The aim is to find the pressure at which the lattice parameter c of Zr3Si3N8 (C2) reaches 6.618 Å, within 0.002 Å. This is determined with r2SCAN calculations in VASP 6.6.1. Runs are available at 0, 4, 8 and 12 GPa and at no intermediate or further settings.

A first run at 0 GPa results in 6.676 Å. So far the result is too high. From physics, pressure usually shortens the lattice parameters. Accordingly, 8 GPa was run next, and it gave 6.623 Å.

The last step went in the right direction but not far enough, so the next run is at 12 GPa. It gives 6.619 Å. This is sufficiently close to the target of 6.618 Å, so the search ends after three runs.